Objective: identify which of 13 crystals that contain strontium has a volume per atom of 24.188 Å³, within 0.700 Å³. The volume per atom is calculated for one candidate at a time with PBE in CP2K.

Known values of mean atomic mass for all candidates:

```json
[
  {"candidate": "SrLi2Nb2O7", "structure": "I4/mmm", "mean atomic mass (u)": 33.28},
  {"candidate": "Sr2OsH6", "structure": "Fm-3m", "mean atomic mass (u)": 41.28},
  {"candidate": "Sr2HfTiO6", "structure": "I4/m", "mean atomic mass (u)": 49.76},
  {"candidate": "BaSrRuO4", "structure": "I4mm", "mean atomic mass (u)": 55.72},
  {"candidate": "Sr2ScTaO6", "structure": "P4/mmm", "mean atomic mass (u)": 49.71},
  {"candidate": "SrGa2In2", "structure": "Imm2", "mean atomic mass (u)": 91.34},
  {"candidate": "Sr4TeO3", "structure": "Pm-3m", "mean atomic mass (u)": 65.76},
  {"candidate": "SrHf2PbO6", "structure": "I-42m", "mean atomic mass (u)": 74.78},
  {"candidate": "K2Ba3Sr2Ca", "structure": "R3m", "mean atomic mass (u)": 88.19},
  {"candidate": "BaSrTa2O6", "structure": "P4/mmm", "mean atomic mass (u)": 68.28},
  {"candidate": "SrAl2PbO6", "structure": "P4/mmm", "mean atomic mass (u)": 44.48},
  {"candidate": "BaSrAl2As2", "structure": "Pm", "mean atomic mass (u)": 71.46},
  {"candidate": "Sr2ZrTiO6", "structure": "Fm-3m", "mean atomic mass (u)": 41.03}
]
```

In earlier results for crystals that contain strontium, crystals with a higher mean atomic mass mostly also had a larger volume per atom, and this is used to direct the search.

For BaSrRuO4, the first crystal calculated, the volume per atom comes out as 14.971 Å³. To raise the result, Sr4TeO3 is chosen, whose mean atomic mass is higher (65.76 u). Its value is 24.364 Å³. The search is complete: the crystal sought has been identified after two runs.